At what strain along [001] under uniaxial stress does the mean nearest-neighbour distance of Bi2Se (I4_1/amd) come to 2.967 Å? A result within 0.001 Å is accepted, and each run is made with PET-MAD-S 1.6 in UPET 0.3.1. Only a limited set of settings is available for the calculations, namely 0, +0.5, +1 and +1.5 %.

The first run, at 0 %, gives 2.953 Å.
It is known that stretching a crystal usually moves its atoms apart. With the current value too low, the setting is therefore moved to +0.5 %, and 2.958 Å is obtained.
A straight line through the last two runs reaches the target at about +1.40 %. The nearest available setting is +1.5 %, which gives 2.967 Å.
This is within the tolerance, and the search is ended.